The aim is to find the biaxial strain in the (010) plane at which the minimum direct gap of AlGa2InO6 (Cm) reaches 2.260 eV, within 0.010 eV. This is determined with PBE calculations in ABINIT. Runs are available at -1, 0, +1 and +2 % and at no intermediate or further settings.

Starting at +2 %, the calculated value is 2.005 eV. The first run used a setting at one end of the available range, and the result was too low. Only settings on one side are therefore left, and 0 % was run next. It gave 2.196 eV. A straight line through the last two runs reaches the target at about −0.7 %. The nearest available setting is −1 %, which gives 2.266 eV. This is sufficiently close to the target of 2.260 eV, so the search ends after three runs.